Which of these 13 crystals of three elements has a heat capacity at 300 K of 20.3 J/(K·mol of atoms), within 0.2 J/(K·mol of atoms)? I answered this with PBEsol calculations in VASP 6.6.1, one candidate after another.

Earlier calculations give the following volume per atom for the candidates:

\begin{tabular}{lrr}
\hline
candidate & structure & volume per atom (Å³) \\
\hline
VAlB & Cmcm & 10.77 \\
Ti2BeRu & P4/mmm & 13.47 \\
PtRhSi & half-Heusler & 14.65 \\
ZnIn2Te4 & I-4 & 32.76 \\
MgSiS3 & R-3 & 17.59 \\
Zr2CO & R-3m & 12.35 \\
Mg4GeSn & P4/mmm & 23.43 \\
Mg2AuRh & P4/mmm & 15.69 \\
ScNi2Sn & Heusler & 14.73 \\
HfTi3N4 & Pm-3m & 9.92 \\
ScInPd2 & Heusler & 17.06 \\
GaB3N4 & P-43m & 7.13 \\
Al3Ru4Si & Im-3m & 12.87 \\
\hline
\end{tabular}

Earlier results for crystals of three elements show that those with a larger volume per atom mostly have a higher heat capacity at 300 K. I use this to guide the choice. My first calculation is for HfTi3N4. The result is 19.3 J/(K·mol of atoms). That is too low, so I take a crystal with a larger volume per atom: Zr2CO, with 12.35 Å³. It gives 20.3 J/(K·mol of atoms). This is the crystal I was looking for.